Calculations with PET-OMAD-S+D3(BJ) in UPET are used to determine the strain along [001] under uniaxial stress at which WMoSe4 (Pmmn) reaches a mean nearest-neighbour distance of 2.5004 Å, allowing a deviation of 0.0020 Å. Calculations are available only at -4.5, -3, -1.5 and 0 %, so the answer can be given only in terms of these settings.

At 0 %, the initial run produces 2.5047 Å. The present value is too high. Given that stretching a crystal usually moves its atoms apart, the appropriate step is towards -1.5 %, and the run at that setting returned 2.4954 Å. At this point the search stops without success. The results for -1.5 % and 0 % enclose the target of 2.5004 Å, yet these neighbouring settings both miss the tolerance. Of the two, 0 % comes closest with 2.5047 Å, and a linear estimate between them puts the target at approximately -0.7 %.